Among 9 crystals of space group Amm2, a crystal is sought whose band gap equals 3.37 eV, within 0.10 eV. Each candidate is calculated in turn with HSE06 in VASP. For each candidate, the volume per atom is known from earlier calculations and is given here.

```
candidate	volume per atom (Å³)
Li8TiSnO8	10.17
Ca8Bi3PO2	25.58
ZnSiO3	13.10
Zn4AlGaAg2Se8	23.98
Mg3ZnTeSe2S	26.18
ZnSnO3	16.82
Ba3SnO4	20.15
CdCu2SnSe2S2	23.10
Ca8Bi3AsO2	25.83
```

Previous results show a trend within crystals of space group Amm2: a larger volume per atom mostly goes with a smaller band gap. The search uses this to choose.

As a starting point, Li8TiSnO8 is calculated, giving a band gap of 5.29 eV.

The value is above the target. Moving to a larger volume per atom, the search turns to ZnSnO3 (16.82 Å³), which gives 2.18 eV.

The last two results, on a straight line, point to a volume per atom near 14.28 Å³. Among the candidates not yet calculated, ZnSiO3 (13.10 Å³) lies nearest and gives 4.84 eV.

The search ended without a match. Based on the results gathered and the rule that guided the search, the wanted crystal was expected to have a volume per atom between 13.10 Å³ and 16.82 Å³, yet none of the untried candidates fell within that range. The closest result was that of ZnSnO3, at 2.18 eV.